Searching crystals of three elements for a chosen volume per atom

The target is a volume per atom of 33.30 Å³, within 0.40 Å³. The candidates are 9 crystals of three elements. One candidate at a time is calculated with PBE in VASP.

For each candidate, the mean atomic mass is known in advance:

| candidate | structure | mean atomic mass (u) |
|---|---|---|
| WH3Cl4 | R3 | 41.08 |
| Zr3NbTe2 | P6mm | 103.63 |
| LuPdO2 | P6/mmm | 78.35 |
| SnPb5O6 | P4mm | 104.23 |
| GeSnTe3 | R-3m | 114.83 |
| AlIn2As3 | P6_3mc | 80.23 |
| GaSn4S3 | P4/nmm | 80.09 |
| In2SbN3 | P4/mmm | 65.57 |
| Na3SF | P4/mbm | 24.01 |

This search draws on earlier results for crystals of three elements. In those, the volume per atom was mostly larger when the mean atomic mass was higher. The next candidate is chosen accordingly.

The first candidate is LuPdO2. Its volume per atom comes out as 16.55 Å³.

The value is too low. The search moves to a higher mean atomic mass. For GeSnTe3, with 114.83 u, the result is 33.48 Å³.

This crystal meets the target of 33.30 Å³. The search ends here.